### Tuning the density of TaNbTe4 (P-6m2) by biaxial strain in the (0001) plane

Calculations with rev-vdW-DF2 in VASP are used to find a suitable biaxial strain in the (0001) plane for TaNbTe4 (P-6m2). The target is a density of 8.20 g/cm³. The tolerance is 0.03 g/cm³. Only the settings -2, -1, 0, +1 and +2 % are available for runs.

Run one uses +2 %. It yields 7.83 g/cm³.

The value so far is too low. Since stretching a crystal usually lowers its density, the next setting is taken from the side this points to. That setting is +1 %. It gives 7.95 g/cm³.

A straight line through the last two runs reaches the target at about -1.1 %. The nearest available setting is -1 %. The run at -1 % gives 8.20 g/cm³.

This value lies within the tolerance. The search is complete after three runs.